# Searching crystals with the zinc-blende structure for a chosen effective electron mass

The task is to find, among 11 crystals with the zinc-blende structure, a crystal whose effective electron mass is 0.123 mₑ, to within 0.010 mₑ. Each candidate is calculated in turn with TASK in GPAW 26.7.0. These calculations start from structures that had been relaxed with PBEsol, not with the method used for the values themselves. The table below lists the minimum direct gap of each candidate, taken from earlier calculations.

\begin{tabular}{lr}
\hline
candidate & minimum direct gap (eV) \\
\hline
ZnS & 3.9 \\
InP & 1.8 \\
AlP & 4.8 \\
BP & 3.6 \\
GaAs & 1.6 \\
BeTe & 4.7 \\
GaN & 2.9 \\
BAs & 3.5 \\
BeSe & 6.4 \\
GaP & 3.3 \\
InAs & 0.7 \\
\hline
\end{tabular}

Earlier results for crystals with the zinc-blende structure show that those with a larger minimum direct gap mostly have a larger effective electron mass, and this guides the choice of candidates.

First we calculate GaN and obtain 0.193 mₑ.

This is too high, so a crystal with a smaller minimum direct gap comes next: GaAs, with 1.6 eV. It gives 0.077 mₑ.

A straight line through the last two results puts the target at a minimum direct gap of about 2.1 eV. Of the remaining candidates, InP comes nearest, with 1.8 eV, and gives 0.117 mₑ.

That is close enough to 0.123 mₑ, and the search ends with this crystal.